LDA calculations in GPAW 26.7.0, one candidate at a time, are used to find which of 11 crystals of space group Pm has an effective electron mass of 0.160 mₑ to within 0.010 mₑ.

Known band gaps of the candidates, from earlier calculations:

| candidate | band gap (eV) |
|---|---|
| Na2H2SeO | 2.135 |
| ZrHf3Pb4S12 | 0.923 |
| ScAl2GaN4 | 3.333 |
| RbKH4N2 | 2.116 |
| Mg3Cd4HgS8 | 1.239 |
| Al3Ga2In3As8 | 0.586 |
| Zn5CdHg2Te8 | 0.457 |
| Zn8Cd2Te3Se4S3 | 0.577 |
| SiGe5N8 | 2.646 |
| Al3InN4 | 2.281 |
| GeSn5N8 | 0.404 |

In earlier results for crystals of space group Pm, band gap and effective electron mass mostly rise together: a larger band gap goes with a larger effective electron mass. The next candidate is chosen on that basis.

Al3InN4 is calculated first and gives 0.269 mₑ. Too high, so a crystal with a smaller band gap is next: Mg3Cd4HgS8 (band gap 1.239 eV). It gives 0.158 mₑ. That is within the tolerance around the target of 0.160 mₑ, so this crystal is the answer. The search took two runs.